To determine which of 8 films that contain nitrogen has a work function of 1.9 eV (tolerance 0.1 eV), successive PBEsol calculations were performed in VASP 6.6.1, one candidate at a time. The mean nearest-neighbour distance of each candidate, as obtained in earlier calculations, appears in the table below.

```
candidate       crystal structure   film  mean nearest-neighbour distance (Å)
Hf4N3(100)                 I4/mmm  6.7 Å                                2.184
Y2Sc3N5(110)               I4/mmm  9.3 Å                                2.220
Sr2N(11-20)                  R-3m  3.8 Å                                2.344
Ta2CN(11-20)                 P3m1  8.1 Å                                2.003
Nb2CN(110)                 P4/mmm  8.8 Å                                2.148
ZnSnN2(11-20)               P-6m2  3.6 Å                                2.019
Ti2Nb3CN4(010)               Immm  4.3 Å                                2.113
TiWN2(10-10)                P-3m1  9.8 Å                                2.037
```

Among films that contain nitrogen, earlier results show that a larger mean nearest-neighbour distance generally goes with a smaller work function. This trend guided the choice of candidates.

The initial candidate was Hf4N3(100), whose work function came out at 2.8 eV. The result lies above the target. The next candidate, Sr2N(11-20), has a larger mean nearest-neighbour distance (2.344 Å) and gave 1.9 eV. This crystal thus satisfies the target of 1.9 eV and concludes the search.